Search over share of Sn replaced by Ge for a target formation energy of Sn2Bi2O7 (Fd-3m)

The aim was to find the share of Sn replaced by Ge that brings the formation energy of Sn2Bi2O7 (Fd-3m) to -1.537 eV/atom, within 0.002 eV/atom. I calculated it with SevenNet-l3i5+D3(BJ) in SevenNet 0.13.0. Calculations are possible at 0, 25, 50, 75 and 100 % only, and at no other setting.

The first run, at 50 %, gives -1.561 eV/atom. That is too low, and one run does not show which way to go, so I made a second run at 25 %. It gives -1.573 eV/atom. A straight line through the last two runs reaches the target at about 100 %. The nearest setting available is 100 %, which gives -1.538 eV/atom. The result meets the target of -1.537 eV/atom within the tolerance, so the search ends after three runs.